We require a crystal, from 9 crystals of space group Fm-3m, whose maximum zone-centre phonon frequency without LO shift is 95 cm⁻¹ (tolerance 20 cm⁻¹). Each candidate is calculated in turn with UPET 0.3.1 at the PET-OMat-S level. The table below lists the volume per atom of every candidate, as obtained in earlier calculations.

| candidate | volume per atom (Å³) |
|---|---|
| Mg2ScTaS6 | 22.92 |
| Ba2ScNbO6 | 14.47 |
| Ca3Cd | 33.21 |
| Rb2WI6 | 43.74 |
| YSn3 | 27.98 |
| Au7Pd | 17.57 |
| Li2NbVO6 | 11.54 |
| Y2Sc6CN | 20.60 |
| Rb2TeI6 | 47.34 |

In crystals of space group Fm-3m, earlier calculations show the maximum zone-centre phonon frequency without LO shift tending to be lower when the volume per atom is larger. Candidates are chosen with this in mind.

We began with Au7Pd, which gives 151 cm⁻¹. Since the value is too high, the search moves to a larger volume per atom and takes Y2Sc6CN (20.60 Å³), which yields 291 cm⁻¹. Y2Sc6CN departs from the rule of thumb, its result lying further from the target, so the volume per atom alone is an imperfect guide. Since the value is too high, the search moves to a larger volume per atom and takes YSn3 (27.98 Å³), which yields 102 cm⁻¹. This is the crystal sought, and the search ends after three runs.